### Matching a required band gap within a set of crystals of space group P3m1

The question considered is which of 12 crystals of space group P3m1 reaches a band gap of 1.7 eV, with a tolerance of 0.1 eV. The band gap is computed candidate by candidate, with PBEsol+U in VASP. Before the present calculations, each structure was relaxed with r2SCAN. The mean atomic mass of each candidate is already known and is listed below.

```
candidate    mean atomic mass (u)
Cd4Pb2Se3S3                   100
Zn2Cd4Se3S3                    76
Si2GePbO8                      39
Mg2Cd4Se3S3                    69
TiSi2GeO8                      25
Hg6Te3Se2S                    148
MgZn2O3                        34
Zn2CdSe2S                      72
Zn5CdS6                        53
MgZnSeS                        50
Mn2Cd4Se3S3                    74
Cd4Hg2Se3S3                    99
```

Earlier results for crystals of space group P3m1 show that those with a higher mean atomic mass mostly have a smaller band gap. This guides the choice of the next candidate. For Zn2Cd4Se3S3, the first crystal calculated, the band gap is 0.7 eV. This result is too low. A crystal with a lower mean atomic mass is therefore next. This is Zn5CdS6, with a mean atomic mass of 53 u. It gives 1.6 eV. The search therefore ends with this crystal, having required two runs in total.